Thickness of a film with (110) faces required for a given electron affinity in LiInTe2 (I-42d)

At what thickness of a film with (110) faces does the electron affinity of LiInTe2 (I-42d) come to 3.65 eV, within 0.01 eV? Calculations with PBE in CP2K 2026.2 answer this. The runs are restricted to 6.9, 9.2, 11.5 and 13.8 Å.

Run one, at 6.9 Å, gives 3.48 eV. With the first run at the end of the range already too low, the remaining candidates lie on one side. Of these, 9.2 Å comes next and gives 3.57 eV. Going further in the same direction, the run at 13.8 Å gives 3.65 eV. This meets the target within the tolerance and concludes the search.

The runs described above are listed below in the order performed.

| thickness (Å) | electron affinity (eV) |
|---|---|
| 6.9 | 3.48 |
| 9.2 | 3.57 |
| 13.8 | 3.65 |